## Selecting one of the crystals that contain tungsten by its volume per atom

Our task is to find, among 12 crystals that contain tungsten, a crystal whose volume per atom equals 17.529 Å³ within 0.200 Å³. Calculations with PET-OMAD-S+D3(BJ) in UPET are carried out for one candidate at a time.

For all candidates, the mean atomic mass is known in advance. The values are as follows.

```
candidate  structure  mean atomic mass (u)
WMoSe2S2       P-6m2                 83.64
WMoS4             Cm                 68.01
W4Se7S            Pm                110.02
W4TeS7          P3m1                 90.62
Ba2MgWO6       Fm-3m                 57.88
WMoS4           Pmma                 68.01
WMoSe4          C2/m                 99.28
BaSrZnWO6      F-43m                 57.02
W2SeS3          Pmm2                 90.47
WSeS           P-3m1                 98.29
TiWO5           I4mm                 44.53
W2SeS3          P3m1                 90.47
```

Since earlier results for crystals that contain tungsten show that a higher mean atomic mass mostly accompanies a larger volume per atom, we let the mean atomic mass guide the choice. The search starts at TiWO5, whose calculated volume per atom is 17.210 Å³. The result falls short of the target. We therefore turn to BaSrZnWO6, whose mean atomic mass is higher at 57.02 u, and obtain 12.605 Å³. Contrary to the guide, the value for BaSrZnWO6 departs from the target. The mean atomic mass does not account for everything, and the search is continued. Since the value is too low, the next candidate should have a higher mean atomic mass. We choose W4Se7S (110.02 u), which gives 18.556 Å³. The last two results suggest, on a straight line, a mean atomic mass of about 100.87 u. We therefore calculate WMoSe4, whose mean atomic mass of 99.28 u is the closest remaining, and obtain 18.744 Å³. The result for WMoSe4 does not follow the expected tendency, moving away from the target. We conclude that the mean atomic mass is not all that counts and carry on. Since the value is too high, the next candidate should have a lower mean atomic mass. We choose WMoSe2S2 (83.64 u), which gives 17.480 Å³. This crystal is therefore the one sought, and the search ends here.